Which of 10 crystals of four elements has a maximum zone-centre phonon frequency without LO shift of 368 cm⁻¹, within 20 cm⁻¹? The maximum zone-centre phonon frequency without LO shift is calculated with PET-MAD-S 1.6+D3(BJ) in UPET 0.3.1, one candidate at a time.

From earlier calculations, the volume per atom of every candidate is already known.

| candidate | volume per atom (Å³) |
|---|---|
| As4Se3SI4 (Pm) | 28.71 |
| AlGa3P2N2 (Cm) | 15.10 |
| ScAl2Ga3As6 (P3m1) | 23.41 |
| BaCaTi2O6 (P4/mmm) | 11.94 |
| Mg6Te4SeS (C222) | 29.80 |
| SbAsTe2S (R3m) | 27.79 |
| LiAgSb2F12 (R-3m) | 16.95 |
| Rb2TaNbS6 (Fm-3m) | 22.89 |
| GaB5P2N4 (Amm2) | 11.78 |
| CdCu2SiSe4 (I-42m) | 22.01 |

Earlier results for crystals of four elements link volume per atom and maximum zone-centre phonon frequency without LO shift: where the volume per atom is larger, the maximum zone-centre phonon frequency without LO shift is mostly lower. This rule guides the search.

The first candidate is BaCaTi2O6, and its maximum zone-centre phonon frequency without LO shift comes out as 780 cm⁻¹.

The result is too high. Next is LiAgSb2F12, whose volume per atom is larger at 16.95 Å³, and it gives 703 cm⁻¹.

That lies above the target. Choosing a larger volume per atom leads to ScAl2Ga3As6, at 23.41 Å³, which gives 378 cm⁻¹.

It is therefore the crystal that was sought, and no further candidates need checking.